## Looking among crystals that contain aluminium for one with a given bulk modulus

To find a crystal among 9 crystals that contain aluminium with a bulk modulus of 90.1 GPa (within 2.0 GPa), I calculated candidates one at a time using LAK in VASP. Here is the mean nearest-neighbour distance for each candidate, taken from earlier calculations:

| candidate | mean nearest-neighbour distance (Å) |
|---|---|
| Al3As2P (I-4m2) | 2.438 |
| CsAlO2 (Fd-3m) | 2.171 |
| AlNi (CsCl type) | 2.505 |
| AlP (zinc blende) | 2.380 |
| AlInAs2 (P-4m2) | 2.546 |
| GaAlP2 (P-4m2) | 2.381 |
| Al4As3P (P-43m) | 2.433 |
| Al4AsP3 (P-43m) | 2.398 |
| AlSb (wurtzite) | 2.711 |

For crystals that contain aluminium, earlier results suggest that a larger mean nearest-neighbour distance usually comes with a lower bulk modulus, so the choice follows that trend. Starting with Al4AsP3, the result is 86.0 GPa. Too low. Moving to a smaller mean nearest-neighbour distance, the next candidate is AlP at 2.380 Å, giving 90.5 GPa. It falls within the tolerance, so the crystal has been found.